### Tuning the mean nearest-neighbour distance of CdTe (P3_121) by shear strain between [11-20] and [0001]

To find the shear strain between [11-20] and [0001] that brings the mean nearest-neighbour distance of CdTe (P3_121) to 2.8159 Å (within 0.0008 Å), a series of PBEsol calculations was run in GPAW. Runs are available only at 0, +1.2, +2.4 and +3.6 %.

First, at 0 %: 2.8252 Å. The first run used the setting at one end of the range, and its value came out too high. Only settings on one side remain, so +2.4 % is next. It gives 2.8182 Å. The next setting comes from a straight line through the last two runs, which hits the target at roughly +3.2 %. Nearest available is +3.6 %, with 2.8142 Å. Between +2.4 % and +3.6 %, which are adjacent settings, the results straddle the target of 2.8159 Å. Neither falls within tolerance, so the search stops with no setting found. +3.6 % comes closest with 2.8142 Å, and a straight line between the two results gives roughly +3.1 %.